This memo tracks a search over 11 crystals that contain tellurium. Target mean nearest-neighbour distance: 2.6972 Å, within 0.0200 Å. Runs use LDA in CP2K, one crystal at a time. Known mean atomic mass for all candidates:

```
candidate	structure	mean atomic mass (u)
BiSbTeSe2	R3m	123.26
MoTeS	R3m	85.20
Bi2Te3	R-3m	160.15
HgZnTe2	P6_3mc	130.29
In3Ag3Te5Se	Cm	115.42
GeSnSb4Te4S4	Cm	94.07
SbAsTe3	C2/m	115.90
GaInTeSe	Fmmm	97.78
CdHgTeS	R3m	118.16
YGe2SbTe5	P3m1	110.44
Zn5Te2Se2S	Imm2	77.21
```

The choice follows a trend seen in earlier results. For crystals that contain tellurium, those with a higher mean atomic mass mostly have a larger mean nearest-neighbour distance.

The first run is on Bi2Te3. It gives 3.0873 Å. Too high. Next is a crystal with a lower mean atomic mass: In3Ag3Te5Se, at 115.42 u. It gives 2.8433 Å. By a straight line through the last two results, the target lies near 88.64 u in mean atomic mass. MoTeS is closest at 85.20 u. It gives 2.5049 Å. The last two results, on a straight line, point to a mean atomic mass of about 102.37 u. GaInTeSe (97.78 u) is nearest and gives 2.6871 Å. That matches the target of 2.6972 Å. This is the crystal sought.